The task is to find which of 11 films that contain silicon has a surface energy of 1.504 J/m², to within 0.100 J/m². The surface energy is calculated for one candidate at a time with LDA in SIESTA. Values of mean nearest-neighbour distance from earlier calculations are available for all candidates and are given here.

| candidate | crystal structure | film | mean nearest-neighbour distance (Å) |
|---|---|---|---|
| ZnSiSb2(11-20) | P3m1 | 4.3 Å | 2.51 |
| NiSi(001) | Pnma | 8.4 Å | 2.25 |
| TiSiGe(100) | Fdd2 | 4.9 Å | 2.35 |
| Si3N4(0001) | P6_3/m | 5.8 Å | 1.66 |
| CaPd2Si2(100) | I4/mmm | 4.2 Å | 2.48 |
| SiO2(001) | rutile | 4.0 Å | 1.65 |
| ZnSiO3(100) | C2/m | 11.8 Å | 1.80 |
| BaSi(001) | Cmcm | 10.2 Å | 2.86 |
| CaSiGe(11-20) | R3m | 7.8 Å | 2.57 |
| PdSi(110) | P4/nmm | 9.6 Å | 2.42 |
| HfSiO4(110) | I4_1/amd | 9.3 Å | 1.71 |

For films that contain silicon, previous results indicate that the surface energy is mostly lower where the mean nearest-neighbour distance is larger. The choice of the next candidate follows this trend. The first candidate is Si3N4(0001), with a surface energy of 3.165 J/m². Being too high, this points towards a larger mean nearest-neighbour distance. The candidate TiSiGe(100), with a mean nearest-neighbour distance of 2.35 Å, gives 1.533 J/m². This crystal meets the requirement, and no further candidates need checking.